### Search over biaxial strain in the (11-20) plane for a given volume per atom of Ti2Nb3N5 (R-3m)

This part of the data set records a search for the biaxial strain in the (11-20) plane that brings the volume per atom of Ti2Nb3N5 (R-3m) to 10.280 Å³, to within 0.010 Å³, using calculations with PBE in the unnamed plane-wave code. Calculations in this data set can be run only at -1, -0.5, 0, +0.5 and +1 %, and no intermediate settings are available.

The initial run is made at 0 % and gives 10.316 Å³. The result up to here was too high. Given that stretching a crystal usually gives it more volume, the appropriate next setting was -1 %, and it gave 10.192 Å³. According to a linear estimate based on the last two runs, the target is reached at about -0.29 %. The nearest available setting is -0.5 %, where the result is 10.254 Å³. No setting met the tolerance. -0.5 % and 0 % are neighbouring settings whose results lie on either side of the target of 10.280 Å³, but neither comes close enough. The closer of the two is -0.5 %, with 10.254 Å³, and a straight line between the two results reaches the target at about -0.29 %.